### Finding the strain along [111] under uniaxial stress that gives CdAg (CsCl type) the wanted uniaxial stress

The question is at which strain along [111] under uniaxial stress the uniaxial stress of CdAg (CsCl type) reaches 1.1 GPa, within 0.3 GPa. I answered it with PBEsol calculations in the unnamed code. Any run would have to use one of -2.4, -1.2, +1.2 and +2.4 %.

Starting at −2.4 %, I got −4.0 GPa. The current value is too low. The relevant fact here is that more stretching needs more tensile stress. Following it, the next setting is +1.2 %. That run gives 1.2 GPa. That is close enough to the target of 1.1 GPa, and I stopped there.